Screening of crystals of three elements for a target transverse speed of sound

Among 11 crystals of three elements, one with a transverse speed of sound of 3.45 km/s (tolerance 0.08 km/s) is sought. Each candidate is calculated in turn at the MACE-MPA-0 level in MACE 0.3.16.

Values of volume per atom for each candidate, from earlier calculations, are listed below.

| candidate | volume per atom (Å³) |
|---|---|
| Co3Cu2Pd (P3m1) | 12.2 |
| V6FeGe (Pm-3) | 12.7 |
| Mn2TeSe (R3m) | 29.5 |
| TiAlCu2 (P4/mmm) | 13.7 |
| V6NiSi (Pm-3) | 12.6 |
| HfCrC2 (P4/mmm) | 10.6 |
| Ta2VN3 (P-6) | 10.5 |
| Si3GeSn2 (F222) | 20.3 |
| Li2Mg3Au (P-3m1) | 18.2 |
| Ge2Sn5C3 (R3m) | 21.2 |
| Ag2ICl (R-3m) | 25.6 |

The selection uses a trend from earlier results for crystals of three elements: where the volume per atom is larger, the transverse speed of sound is mostly lower.

The first candidate is Li2Mg3Au. Its transverse speed of sound comes out as 2.39 km/s. Too low. Moving to a smaller volume per atom, the next run is HfCrC2 (volume per atom 10.6 Å³), with a result of 3.94 km/s. A linear estimate from the last two results gives a volume per atom of roughly 13.0 Å³. The closest remaining candidate is V6FeGe (12.7 Å³), with a result of 3.39 km/s. The crystal therefore matches the target, and no further candidates are needed.